# Screening of crystals of space group P6_3/mmc for a chosen value of the density

I ask which of 8 crystals of space group P6_3/mmc has a density of 4.856 g/cm³, within 0.200 g/cm³, and calculate the density one candidate at a time with PET-OMat-S+D3(BJ) in UPET 0.3.1.

I use the known mean atomic mass of the candidates, given below, to guide the search.

| candidate | mean atomic mass (u) |
|---|---|
| WSe2 | 114 |
| Ba3BiN | 127 |
| SrAgAs | 90 |
| GaS | 51 |
| InS | 73 |
| AlS | 30 |
| AgBiO2 | 87 |
| CsHgSb | 152 |

Earlier results for crystals of space group P6_3/mmc show that those with a higher mean atomic mass mostly have a higher density. I use this trend to guide the choice of the next candidate. I begin with AgBiO2 and find a density of 7.865 g/cm³. With the result above the target, I move to AlS, whose mean atomic mass of 30 u is lower. The calculation gives 2.312 g/cm³. The last two results, joined by a straight line, place the target at a mean atomic mass of roughly 56 u. I take GaS, whose mean atomic mass of 51 u is closest, and obtain 3.937 g/cm³. Drawing a straight line through the two most recent results, I place the target at a mean atomic mass of about 63 u. Among those left, InS (73 u) lies nearest and gives 4.633 g/cm³. For a target of 4.856 g/cm³, the results so far narrow the expected mean atomic mass to the interval from 73 u to 87 u. None of the untried candidates lies within this interval, and the search therefore ends without a hit. The best result, obtained for InS, was 4.633 g/cm³.